## Selecting from crystals of 5 elements for a required effective hole mass

This section describes a search over 8 crystals of 5 elements. The target is an effective hole mass of 0.16 mₑ, with a tolerance of 0.03 mₑ, and each effective hole mass is computed with PBEsol in the unnamed code, one candidate at a time.

The table below gives the band gap for each candidate, taken from earlier calculations.

```
candidate             band gap (eV)
ZnCuAgGeS4 (I-4)                0.3
Al2GaInCu4O8 (C2/m)             1.2
Cd2SiGeAs2P2 (C2)               0.7
Mg2Cd2TeSeS2 (Cmm2)             1.2
ZrHfSn2Pb4O12 (Amm2)            2.3
Sc4Al2GaInN8 (P2/m)             0.8
MgCd3SiSnO8 (R3m)               0.9
Ga4Cu2P2SeS3 (C2)               0.4
```

For crystals of 5 elements, earlier calculations show that the effective hole mass is mostly larger where the band gap is larger. We made use of this trend when choosing candidates.

The first candidate is Sc4Al2GaInN8, and its effective hole mass comes out as 0.28 mₑ. Since the value is too high, the next choice is Cd2SiGeAs2P2, with a smaller band gap of 0.7 eV. Its result is 0.15 mₑ. This is within the tolerance of the target value, so this crystal is the one we wanted and no further candidates need to be checked.